Dependence of the in-plane stress of Si (diamond) on biaxial strain in the (110) plane

At which biaxial strain in the (110) plane does Si (diamond) reach an in-plane stress of 5.4 GPa, within 0.6 GPa? This is determined by calculations with PET-MAD-S 1.6 in UPET 0.3.1. No runs are provided outside the set -3, -1.5, +1.5 and +3 %.

Run 1: -1.5 %, result -3.0 GPa. Value so far: too low. Physically, more stretching needs more tensile stress. The search therefore moves to +3 %, with the result 5.3 GPa. This value meets the target within the tolerance, and the search is finished after two runs.